Searching crystals of three elements for a target Debye temperature

Among 17 crystals of three elements, we look for a Debye temperature of 269.7 K, give or take 10.0 K. The candidates are calculated one after another using SevenNet-l3i5 in SevenNet 0.13.0.

From earlier calculations we already know the volume per atom of each candidate:

| candidate | structure | volume per atom (Å³) |
|---|---|---|
| La3InO | Pm-3m | 26.75 |
| Al3CuAg | P3m1 | 16.72 |
| AlIn3O6 | Cm | 12.79 |
| Zr2MoN3 | P-3m1 | 11.61 |
| FeCu3S4 | P-43m | 19.20 |
| Ni5SiAs | P4/mmm | 12.02 |
| BaSiO3 | cubic perovskite | 11.31 |
| CoIrSi | P6_3/mmc | 12.37 |
| HfCrN2 | P4/mmm | 10.59 |
| Nb3Al3N8 | Pm | 13.69 |
| Zn5Cd3S8 | P3m1 | 22.39 |
| Al4NiRu | R-3m | 16.00 |
| Ga5AsP4 | R3m | 21.35 |
| ZnCuO2 | I4_1/amd | 9.83 |
| Rb2Hf2O5 | P4/mmm | 16.81 |
| GaInP2 | R3m | 23.57 |
| BaSr2O3 | P-3m1 | 19.05 |

Among crystals of three elements, a larger volume per atom has mostly gone with a lower Debye temperature in earlier results, which helps us decide what to try. For CoIrSi, the first candidate, we obtain 344.7 K. That is too high, so the next candidate should have a larger volume per atom: Al4NiRu, with 16.00 Å³. It gives 268.2 K. That meets the target of 269.7 K, and this crystal is the one we were after.